Calculations with PBEsol in GPAW were used to determine the biaxial strain in the (0001) plane at which the minimum direct gap of ZrSiC2 (P6_3mc) reaches 0.95 eV, within 0.01 eV. No settings other than -2.4, -1.2, 0, +1.2 and +2.4 % were considered in the calculations.

The value obtained in the first run, at 0 %, is 0.83 eV.
As the value is too low and a single run gives no direction, a further run at +1.2 % is required. It gives 0.88 eV.
The target is estimated at about +2.9 % by a straight line through the two latest runs. The nearest setting that can be used is +2.4 %, and it gives 0.95 eV.
This value lies within the tolerance, so the search was concluded after three runs.